Using VASP 6.6.1 at the PBE level, I search 10 crystals that contain nickel for a volume per atom of 24.45 Å³, with a tolerance of 0.20 Å³, calculating one candidate at a time.

Each candidate's mean atomic mass is known in advance, as listed in the following table.

| candidate | mean atomic mass (u) |
|---|---|
| LaDyNi10 (Immm) | 74 |
| Dy3Ga4Ni3Ru4 (Immm) | 96 |
| Nb6Mn3Ni3C2 (Imm2) | 66 |
| Tm6Ni2Sb (Immm) | 139 |
| Ni3Cu2Sn2 (Cm) | 77 |
| Sr3Ni8Sn4 (P6_3mc) | 80 |
| NiPd2Sb (Pmma) | 98 |
| ZnNiSe2 (R-3m) | 71 |
| Ni2Si (P6_3/mmc) | 48 |
| Tm4Ni13C4 (Cmmm) | 71 |

In earlier results for crystals that contain nickel, candidates with a higher mean atomic mass mostly showed a larger volume per atom. I choose the next candidate accordingly.

The first candidate is Dy3Ga4Ni3Ru4, for which I obtain 16.66 Å³. Since the value is too low, the next candidate should have a higher mean atomic mass. I take Tm6Ni2Sb (139 u), which yields 24.41 Å³. I therefore take this crystal as the one I was looking for, since its result meets the target within the tolerance. In total I made two runs.